The question is which strain along [110] under uniaxial stress brings the volume per atom of ZnSe (zinc blende) to 22.81 Å³, within 0.02 Å³. Calculations with Stillinger-Weber in LAMMPS answer it. Runs are possible only at -2.4, -1.2, 0, +1.2 and +2.4 %.

Starting at 0 % yields 22.77 Å³. So far the result is too low. Since stretching a crystal usually gives it more volume, the next setting is +2.4 %. It gave 22.98 Å³. The runs at 0 % and +2.4 % bracket the target. So +1.2 %, in between, comes next. It gives 22.88 Å³. The search ends without a match. The target of 22.81 Å³ lies between the results for 0 % and +1.2 %. Both results fall outside the tolerance. 0 % comes closest, with 22.77 Å³. Linear interpolation puts the target at about +0.4 %.

For reference, each run from the steps above is listed here in sequence.

```
strain (%)  volume per atom (Å³)
0                          22.77
2.4                        22.98
1.2                        22.88
```